In this example, the question is at which strain along [100] under uniaxial stress the minimum direct gap of WSnO5 (Pmn2_1) reaches 1.20 eV, within 0.01 eV. To answer it, we run calculations with PBE in Quantum ESPRESSO 7.5. Keep in mind that runs can only be done at the following settings: -3, -1.5, 0, +1.5 and +3 %.

Our first try is at 0 %, and it gives 1.29 eV. That is too high. With only one run, we do not yet know which way to go, so a second run is made at +3 %. It gives 1.15 eV. From the last two runs, a linear estimate puts the target at roughly +1.9 %. We take +1.5 %, the nearest available setting, and obtain 1.22 eV. The search ends without a match. The target of 1.20 eV lies between the results for +1.5 % and +3 %, which are neighbouring settings, but neither result is within the tolerance. The closer one is +1.5 %, with 1.22 eV. A straight line between the two results reaches the target at about +1.9 %.